### Which of the crystals of three elements reaches the wanted mean nearest-neighbour distance

Which of 8 crystals of three elements has a mean nearest-neighbour distance of 2.5739 Å, within 0.0200 Å? The mean nearest-neighbour distance is calculated with PET-MAD-S 1.6 in UPET, one candidate at a time. For each candidate, the mean atomic mass is already available:

| candidate | mean atomic mass (u) |
|---|---|
| Ga3InC3 (P-6m2) | 51.43 |
| Ga5As3N2 (I-4m2) | 60.14 |
| SrCo2Ge2 (I4/mmm) | 70.15 |
| Al2Ga2C3 (R-3m) | 32.78 |
| MgZnSe2 (P-4m2) | 61.91 |
| GaHgSe2 (I4/mcm) | 107.06 |
| CdSnSb2 (I-42d) | 118.66 |
| Ag2BrF (Pmmn) | 78.66 |

In crystals of three elements, as earlier results show, the mean nearest-neighbour distance mostly rises with the mean atomic mass: a higher mean atomic mass goes with a larger mean nearest-neighbour distance. This guides the search. MgZnSe2 is calculated first. The result is 2.4932 Å. The result is below the target. A crystal with a higher mean atomic mass is next, Ag2BrF at 78.66 u, and it gives 2.5046 Å. That is too low, so the next candidate has a higher mean atomic mass: GaHgSe2, with 107.06 u. It gives 2.5713 Å. This is the crystal the search was aiming for.